Searching films with (11-20) faces for a chosen surface energy

Which of 9 films with (11-20) faces has a surface energy of 0.78 J/m², within 0.06 J/m²? We calculated the surface energy one candidate at a time with PBEsol in GPAW. Earlier calculations provide the mean nearest-neighbour distance for the candidates, as summarised in the table.

\begin{tabular}{lrrr}
\hline
candidate & crystal structure & film & mean nearest-neighbour distance (Å) \\
\hline
NaCoO2(11-20) & R-3m & 5.8 Å & 1.965 \\
MnZnO2(11-20) & P-6m2 & 3.6 Å & 1.957 \\
In2CS(11-20) & P3m1 & 7.6 Å & 2.232 \\
ScAlInN3(11-20) & P3m1 & 9.4 Å & 2.057 \\
BaNa2S2(11-20) & P-3m1 & 6.8 Å & 2.808 \\
Ga2AsP(11-20) & R3m & 4.0 Å & 2.346 \\
AlInTeC(11-20) & R3m & 7.7 Å & 2.159 \\
Cs2SnF6(11-20) & P-3m1 & 9.4 Å & 2.196 \\
Ba2N(11-20) & R-3m & 3.9 Å & 2.486 \\
\hline
\end{tabular}

For films with (11-20) faces, earlier results show a lower surface energy mostly where the mean nearest-neighbour distance is larger, so this trend guides the search.

The search began with NaCoO2(11-20), with a result of 1.73 J/m².

This is too high, so we turned to a crystal with a larger mean nearest-neighbour distance: Ga2AsP(11-20), whose mean nearest-neighbour distance is 2.346 Å, gives 0.71 J/m².

The last two results, taken on a straight line, call for a mean nearest-neighbour distance near 2.320 Å, and the best match remaining, In2CS(11-20) with 2.232 Å, gives 0.84 J/m².

This lies within the tolerance around the target of 0.78 J/m², so this crystal is the one sought, found after three runs.